For ZrTiPb2O6 (P4/mmm), the mean nearest-neighbour distance depends on pressure. Which value gives 2.114 Å, within 0.001 Å? PBEsol calculations in GPAW decide. For this search, the available settings are 0, 2.5, 5 and 7.5 GPa. Values in between cannot be calculated.

At 0 GPa, the first run gives 2.140 Å. Here the result is too high. It is known that pressure usually brings the atoms closer together. Following this, we try 5 GPa. It yields 2.123 Å. By a straight line through the last two points, the target lies at about 7.6 GPa. The run at 7.5 GPa, the nearest setting, gives 2.115 Å. That is close enough to 2.114 Å. The search stops after three runs.

Here are the runs, in the order in which they were carried out.

```
pressure (GPa)  mean nearest-neighbour distance (Å)
0                                             2.140
5                                             2.123
7.5                                           2.115
```